### Adjustment of biaxial strain in the (100) plane to set the volume per atom of Au3F8 (P2_1/c)

Problem: find the biaxial strain in the (100) plane at which the volume per atom of Au3F8 (P2_1/c) reaches 15.96 Å³ within 0.04 Å³. The volume per atom is calculated with PBE+D3(BJ) in GPAW 26.7.0. Runs can be performed at -1.5, 0, +1.5 and +3 %, and at no other setting.

Run 1: at 0 %, result 15.50 Å³. The current result is too low, and stretching a crystal usually gives it more volume. The search therefore moves to +3 %. Result: 15.99 Å³. The deviation from 15.96 Å³ is within the tolerance. The search is complete after two runs. Exact 15.96 Å³: about +2.82 %, by interpolation between runs.